This entry finds the strain along [001] under uniaxial stress at which the transverse strain of AlGa4InN6 (Cmmm) reaches 0.287 %, within 0.050 %. Calculations with HISS in the unnamed code supply each value. Runs are possible at -1.6, -0.8, +0.8 and +1.6 % only.

A first run at +0.8 % returns -0.254 %. The current value is too low. It is known that a crystal that is stretched in one direction usually shrinks across it. This points the search to -0.8 %, and the run there gives 0.266 %. This meets the target of 0.287 % within the tolerance, so no further run follows.